## Finding a crystal with a chosen maximum zone-centre phonon frequency without LO shift among crystals of three elements

This section searches 12 crystals of three elements for a maximum zone-centre phonon frequency without LO shift of 728.11 cm⁻¹, with a tolerance of 20.00 cm⁻¹. The maximum zone-centre phonon frequency without LO shift is calculated for each candidate in turn, with PET-MAD-S 1.6+D3(BJ) in UPET.

Earlier calculations provide the volume per atom for all candidates, shown in the table.

```
candidate,volume per atom (Å³)
ZnCdF4 (Cmmm),13.224
YAgS2 (P3m1),22.977
Zn7Se2S5 (I-4m2),20.124
Bi3SbSe6 (R3m),28.326
Hf3Se2S4 (P3m1),23.207
Sb2TeSe2 (R-3m),28.763
MgZnO2 (P-4m2),11.684
LaGaO3 (R-3c),11.643
Ag4I3Cl (Pm-3m),26.699
Si2N2O (Cmc2_1),11.764
HfPtSi (half-Heusler),18.372
Nb2Sn3S10 (C2/m),22.122
```

Earlier results for crystals of three elements show that those with a larger volume per atom mostly have a lower maximum zone-centre phonon frequency without LO shift. This guides the choice of the next candidate. The first candidate is Zn7Se2S5, with a maximum zone-centre phonon frequency without LO shift of 340.47 cm⁻¹. Since the value is too low, the search turns to a smaller volume per atom, choosing MgZnO2 (11.684 Å³). It gives 555.82 cm⁻¹. That is too low, so a crystal with a smaller volume per atom comes next: LaGaO3, whose volume per atom is 11.643 Å³. It gives 716.07 cm⁻¹. With this result the target is met, and the search among the crystals is complete.